## Reaching a target transverse strain in BaZr2PbO6 (Pmm2) by adjusting the strain along [010] under uniaxial stress

At what strain along [010] under uniaxial stress does the transverse strain of BaZr2PbO6 (Pmm2) come to −0.22 %, within 0.03 %? Calculations with PBEsol in Quantum ESPRESSO 7.5 answer this. The available settings are limited to -1, -0.5, +0.5 and +1 %.

The first run, at +0.5 %, gives −0.12 %. Our current value is too high, and a crystal that is stretched in one direction usually shrinks across it. The search therefore moves to +1 %, which gives −0.24 %. This lies within the tolerance around the target of −0.22 %, and the search stops after two runs. To hit −0.22 % exactly, interpolation between the runs suggests a setting of about +0.917 %.